Which pressure gives TaS2 (P6_3/mmc) a density of 7.1 g/cm³, to within 0.1 g/cm³? Runs with PBE+rVV10L in VASP settle the question. You can run the calculation only at 0, 1.5, 3 and 6 GPa.

At 0 GPa, the first calculation yields 6.8 g/cm³.

The current value is too low. From physics we know that pressure raises the density, so 1.5 GPa is the sensible next choice. It yields 7.1 g/cm³. The value is within the tolerance, and the search ends after two runs.